Tuning Cs2SnCl6 (Fm-3m) to a wanted band gap by varying the pressure

At what pressure does Cs2SnCl6 (Fm-3m) reach a band gap of 4.54 eV, to within 0.04 eV? Calculations with GLLB-SC in GPAW can settle this. The crystal structures were relaxed beforehand with PBEsol, not with the method used for these values. The choice is limited to 0, 1.5, 3, 4.5 and 6 GPa, so any answer has to be one of those.

The run at 6 GPa is the starting point, and it yields 4.29 eV. Since the opening run sat at an extreme of the available settings and fell short, there is only one direction left to go. The next choice is therefore 4.5 GPa, which gives 4.39 eV. The direction was right, but the change was too small. Going further, to 3 GPa, gives 4.52 eV. 3 GPa is the answer, with 4.52 eV, reached in three runs.